Adjusting the biaxial strain in the (0001) plane to obtain the required mean nearest-neighbour distance in BaPbF6 (R-3m)

This section determines, by PBEsol calculations in Quantum ESPRESSO, the biaxial strain in the (0001) plane that brings the mean nearest-neighbour distance of BaPbF6 (R-3m) to 2.1718 Å with a tolerance of 0.0008 Å. The set of permitted settings is limited to -0.8, 0, +0.8 and +1.6 %, and any run must use one of these.

Starting at 0 % yields 2.1672 Å. It is known that stretching a crystal usually moves its atoms apart. With the present value too low, the search therefore moves to +1.6 %, which returns 2.1775 Å. Fitting a straight line to the last two results puts the target at roughly +0.71 %. The closest setting that can be used is +0.8 %, and it gives 2.1723 Å. This falls within tolerance, so the search is complete after three runs.